The task is to locate the pressure for which the volume per atom of SiO2 (P4_12_12) equals 14.036 Å³, with a tolerance of 0.200 Å³. All runs use PET-OMat-S in UPET 0.3.1. Calculations are available only at 0, 1.5, 3 and 6 GPa, so the question can be answered only for these settings.

For the first run, at 0 GPa, the value obtained is 15.274 Å³. It is known that pressure lowers the volume per atom. With the current value too high, the search therefore continues at 1.5 GPa, where the result is 14.059 Å³. Since the target of 14.036 Å³ is met within the tolerance, the search stops here.